Among 15 crystals that contain palladium, we look for a Young's modulus of 109.09 GPa within 9.00 GPa, calculating one candidate after another with MACE-MPA-0 in MACE. Below is the volume per atom of each candidate, as obtained in earlier calculations.

<table>
<tr><th>candidate</th><th>volume per atom (Å³)</th></tr>
<tr><td>CoPdSi2 (P2_1/m)</td><td>13.140</td></tr>
<tr><td>Sr2Pd4SbAs2P (P4mm)</td><td>20.686</td></tr>
<tr><td>Pd4SiGe (C2/m)</td><td>15.161</td></tr>
<tr><td>Ni2PdPt (Cmmm)</td><td>13.289</td></tr>
<tr><td>FeCoPd2 (I-4m2)</td><td>13.755</td></tr>
<tr><td>NiPdGe2 (P4mm)</td><td>14.759</td></tr>
<tr><td>Co2Pd2Si3Ge (Pm)</td><td>13.543</td></tr>
<tr><td>NiPd5Ge3 (Amm2)</td><td>14.962</td></tr>
<tr><td>Ag4Hg4Pd (I4/mmm)</td><td>19.650</td></tr>
<tr><td>Pd4Se3O (I-42m)</td><td>19.058</td></tr>
<tr><td>PdRuSi2 (Pmn2_1)</td><td>14.182</td></tr>
<tr><td>Co4PdPt2Rh (P2/m)</td><td>13.459</td></tr>
<tr><td>Co8PdRu (P2/m)</td><td>11.800</td></tr>
<tr><td>Pd2TeS3 (P2_1)</td><td>18.938</td></tr>
<tr><td>Zn2Ni3Pd3N2 (P4mm)</td><td>12.428</td></tr>
</table>

In earlier results for crystals that contain palladium, the volume per atom and the Young's modulus mostly moved in opposite directions, with a larger volume per atom matching a lower Young's modulus. This informs which candidate comes next. The calculation for Co2Pd2Si3Ge, the first candidate, yields a Young's modulus of 167.50 GPa. This is too high, so the next candidate has a larger volume per atom: Pd4SiGe, with 15.161 Å³. It gives 104.60 GPa. With this, the crystal that was looked for is found.